Here we have 14 crystals of the CsCl type, and we look for one with an elastic constant C12 of 142.97 GPa, within 8.00 GPa. The elastic constant C12 is calculated for one candidate at a time with PBEsol in GPAW.

Here is the mean nearest-neighbour distance for each candidate, as found in earlier calculations:

| candidate | mean nearest-neighbour distance (Å) |
|---|---|
| NaCd | 3.19 |
| YRh | 2.93 |
| GaIn | 3.05 |
| LaAu | 3.22 |
| SrTl | 3.48 |
| FePt | 2.61 |
| HfOs | 2.79 |
| CdAg | 2.86 |
| PdSi | 2.62 |
| TiFe | 2.53 |
| MnCo | 2.44 |
| FeRu | 2.53 |
| LaAg | 3.25 |
| YIn | 3.20 |

We can use a trend seen in earlier results for crystals of the CsCl type. Those with a larger mean nearest-neighbour distance mostly have a lower elastic constant C12, which tells us where to look. First we calculate MnCo and get an elastic constant C12 of 172.93 GPa. That is too high, so next we try a crystal with a larger mean nearest-neighbour distance: FePt, whose mean nearest-neighbour distance is 2.61 Å. It gives 272.50 GPa. Here the rule of thumb fails, since FePt gives a value further from the target. The mean nearest-neighbour distance is not all that matters, so we keep searching. We are above the target, which points to a larger mean nearest-neighbour distance. The next candidate is NaCd, with a mean nearest-neighbour distance of 3.19 Å, and it gives 21.60 GPa. Following a straight line through the two latest results, we want a mean nearest-neighbour distance near 2.91 Å. YRh, with 2.93 Å, is the closest one left. It gives 99.70 GPa. With a straight line through the last two results, the target should be at a mean nearest-neighbour distance of about 2.79 Å. Nearest to that among the rest is HfOs, at 2.79 Å, which gives 144.00 GPa. This is the one we were after, with the target of 142.97 GPa met, and the search ends after five runs.